The aim is to find the strain along [010] under uniaxial stress at which CoSi (Pnma) has a maximum zone-centre phonon frequency without LO shift of 466.1 cm⁻¹, to within 0.5 cm⁻¹. Each trial setting is calculated with HSE06 using the unnamed plane-wave code. Runs are available at -0.5, 0, +0.5 and +1 % and at no other settings.

Starting at +0.5 %, we get a result of 463.3 cm⁻¹. The value lies below the target. One point does not show the direction of change, so we try 0 % next and get 466.4 cm⁻¹.

With this result inside the tolerance, we stop after two runs. By interpolation, the setting for exactly 466.1 cm⁻¹ lies at about +0.048 %.